The task is to find, among 12 indium-doped crystals, a crystal with a substitution energy of 1.596 eV to within 0.070 eV. Each candidate is calculated in turn with PET-MAD-S 1.6 in UPET.

Earlier calculations provide the change in volume per atom for every candidate, as summarised below.

| candidate | crystal structure | defect | change in volume (%) |
|---|---|---|---|
| Zr5TaGe4 | P4/m | In-doped, cell of 30 atoms | 1.590 |
| SiC | P6_3mc | In-doped, cell of 48 atoms | 2.305 |
| Hf2SnC | P6_3/mmc | In-doped, cell of 32 atoms | 0.277 |
| BaAl4 | I4/mmm | In-doped, −1.5% biaxial strain in the (001) plane, cell of 25 atoms | 0.852 |
| SiGe2Sn | R3m | In-doped, cell of 32 atoms | 1.713 |
| SiGe11 | Cm | In-doped, cell of 24 atoms | 2.000 |
| Si3Ge4 | R3m | In-doped, cell of 42 atoms | 1.264 |
| Ti5Ga4 | P6_3/mcm | In-doped, cell of 36 atoms | 1.709 |
| SnPb3Te3Se | P4/mmm | In-doped, cell of 32 atoms | -0.727 |
| Si7Ge3 | C2 | In-doped, cell of 30 atoms | 1.757 |
| SiGe3Sn2 | P3m1 | In-doped, cell of 36 atoms | -0.353 |
| SiGe4Sn3 | Cm | In-doped, cell of 32 atoms | -0.311 |

Previous results for indium-doped crystals suggest that their substitution energy mostly rises with the change in volume per atom, being higher where the change in volume per atom is larger. This relation guided which candidates were tried.

The first candidate is In-doped Hf2SnC, whose substitution energy comes out as 0.066 eV. Since the result lies below the target, we turn to a crystal with a larger change in volume per atom, namely In-doped Zr5TaGe4 (1.590 %), which yields 1.632 eV. This is the crystal that was sought, and the search ends here.